**Crystals of space group C2/c: screening for a target minimum direct gap**

This report follows a search among 12 crystals of space group C2/c. The target is a minimum direct gap of 3.01 eV within 0.10 eV, and we calculate each candidate with r2SCAN in VASP.

The candidates and their volumes per atom, known from earlier calculations, appear in the table.

```
candidate  volume per atom (Å³)
CaGe2O5                    11.5
CaC2                       16.2
YTaS4                      21.7
NaMgAlS3                   21.0
NaMgAlSe3                  24.4
NaSbS2                     24.1
Ag2PbO2                    17.7
Li2TiO3                     8.6
LiNbO3                     12.0
K2Sb4S7                    28.0
LaNbSe4                    26.9
NaMgAlO3                   11.2
```

For crystals of space group C2/c, earlier results show that the minimum direct gap mostly falls as the volume per atom rises, with a larger volume per atom giving a smaller minimum direct gap. This steers the search.

We start with NaMgAlS3, which gives 2.88 eV. The result is too low, so we move to a crystal with a smaller volume per atom: Ag2PbO2, with 17.7 Å³. It gives 1.87 eV. Ag2PbO2 does not follow the rule of thumb: its result moves away from the target. Other factors besides volume per atom play a part, and we keep searching. We are below the target and move to a smaller volume per atom: NaMgAlO3, at 11.2 Å³, yields 3.40 eV. By linear estimate from the last two results, the target lies near a volume per atom of 12.9 Å³. The closest remaining candidate, LiNbO3 at 12.0 Å³, gives 4.12 eV. This time the rule of thumb fails: LiNbO3 moves the result away from the target. We keep in mind that volume per atom is not all that counts and go on. We are above the target and move to a larger volume per atom: CaC2, at 16.2 Å³, yields 3.00 eV. With this result the crystal matches 3.01 eV, and the search stops after five runs.